The search described here concerns the pressure at which the mean nearest-neighbour distance of SrAl2PbO6 (P4/mmm) attains 2.031 Å, allowing a deviation of 0.004 Å. It relies on calculations with PET-OMAD-S, run in UPET 0.3.1. The set of permitted settings comprises 0, 4, 8, 12 and 16 GPa and nothing beyond these.

The starting point is 0 GPa, which gives 2.039 Å. The result so far is too high. The relation that pressure usually brings the atoms closer together determines the side on which the search continues, and the calculation at 8 GPa yields 2.000 Å. The target is enclosed by the values obtained at 0 GPa and 8 GPa. A run at 4 GPa, situated between the two, produces 2.018 Å. Although the results for the adjacent settings 0 GPa and 4 GPa enclose the target of 2.031 Å, both lie outside the tolerance. Of the two, 0 GPa gives the closer value, 2.039 Å. On a linear interpolation the target would be reached at about 1.5 GPa.

The table that follows lists each run in the order in which it was made.

```
pressure (GPa),mean nearest-neighbour distance (Å)
0,2.039
8,2.000
4,2.018
```